**Tuning the density of states near the Fermi level of Zr5Te4 (I4/m) by share of Zr replaced by Ta**

Target: density of states near the Fermi level of Zr5Te4 (I4/m) equal to 0.43 states/eV per atom, within 0.01 states/eV per atom. The share of Zr replaced by Ta needed is found from HSE06 calculations in the unnamed plane-wave code. The available settings are limited to 0, 4, 6.67 and 10 %.

Starting at 6.67 %, a value of 0.47 states/eV per atom is found.

The value is above the target. A second run at 10 % is made to find the direction and gives 0.43 states/eV per atom.

The result lies within the tolerance of the target, so the search was ended after two runs.